Suppose we need Si2Ge2Sn (Cm) with a lattice parameter c of 5.5630 Å, within 0.0200 Å. Which share of Ge replaced by C achieves this? Calculations with r2SCAN in VASP 6.6.1 will tell. Calculations are available only at the following settings: 0, 25, 50 and 75 %.

A first calculation at 50 % returns 5.5233 Å. So far the value is below the target. A second point at 0 % gives 5.7244 Å. The results at 0 % and 50 % bracket the target. At 25 %, in between, we obtain 5.5720 Å. Here the result meets the target within the tolerance, and the search is complete after three runs.